Calculations with MGGAC in VASP 6.6.1 are made, one candidate after another, to find which of 10 crystals of two elements reaches a minimum direct gap of 1.0 eV within 0.1 eV. The crystal structures had previously been relaxed with r2SCAN+rVV10, and these calculations were made on the relaxed structures.

The mean atomic mass is already known for each candidate and is listed below:

| candidate | structure | mean atomic mass (u) |
|---|---|---|
| BN | P6_3/mmc | 12.4 |
| CS2 | rutile | 25.4 |
| SnS2 | P6_3mc | 60.9 |
| CS2 | Pa-3 | 25.4 |
| PbO | Pbcm | 111.6 |
| PbS2 | P6_3mc | 90.4 |
| Te2C | Pa-3 | 89.1 |
| MgC2 | rutile | 16.1 |
| Se2C | Pa-3 | 56.7 |
| SnTe | Pnma | 123.2 |

Within crystals of two elements, earlier calculations show that a smaller minimum direct gap mostly accompanies a higher mean atomic mass. Candidates are chosen with this in mind. The search begins with SnS2. Its minimum direct gap is calculated to be 2.4 eV. This is too high, so a crystal with a higher mean atomic mass is taken next: PbS2, whose mean atomic mass is 90.4 u. It gives 1.0 eV. This crystal therefore meets the requirement, and the search ends.